Which of the crystals that contain copper has the required formation energy?

Which of 9 crystals that contain copper has a formation energy of -0.333 eV/atom, to within 0.050 eV/atom? The formation energy is calculated with PBEsol in Quantum ESPRESSO, one candidate at a time. We start from the following table, which gives the known mean atomic mass of each candidate.

```
candidate         structure  mean atomic mass (u)
Mg2Cu3O5              I-4m2                 31.92
V2FeCuO7                 C2                 30.30
Al2Cd4CuIr              R3m                 94.92
Ti2Al6Co2NiCu          Pmm2                 41.48
NbAlCuRu               Pmmm                 71.13
KInCu2O4               Amm2                 43.13
Ni3Cu3Sb2             P-4m2                 76.28
MgCuN          half-Heusler                 33.95
CoCuSi2              Pmc2_1                 44.66
```

In earlier results for crystals that contain copper, those with a higher mean atomic mass have mostly had a higher formation energy, so we choose candidates with this in mind.

The search opens with Al2Cd4CuIr, which gives 0.033 eV/atom. That is too high, so we turn to a crystal with a lower mean atomic mass: Ni3Cu3Sb2, whose mean atomic mass is 76.28 u. It gives -0.021 eV/atom. Since the value is too high, we choose NbAlCuRu, with a lower mean atomic mass of 71.13 u, and obtain -0.233 eV/atom. To bring the value down, we move to CoCuSi2, whose mean atomic mass of 44.66 u is lower. Its result is -0.319 eV/atom. This is the crystal that meets the target of -0.333 eV/atom, and we stop after four runs.